For HfTiPb2O6 (P4/mmm), we search for the pressure that brings the change in volume per atom to −7.28 %, within 0.30 %. Each run uses MACE-MPA-0 in MACE. The available runs use 5, 10, 15 and 20 GPa, and nothing lies in between.

We start at 10 GPa and obtain −5.12 %.
This is too high, and a single run does not show which way to go. A second run at 20 GPa gives −9.16 %.
A linear estimate from the last two runs puts the target near 15.3 GPa. We run the nearest available setting, 15 GPa, and obtain −7.25 %.
This meets the target of −7.28 % within the tolerance, after three runs in total.

The next table sums up the runs in the order in which the text describes them.

```
pressure (GPa),change in volume (%)
10,-5.12
20,-9.16
15,-7.25
```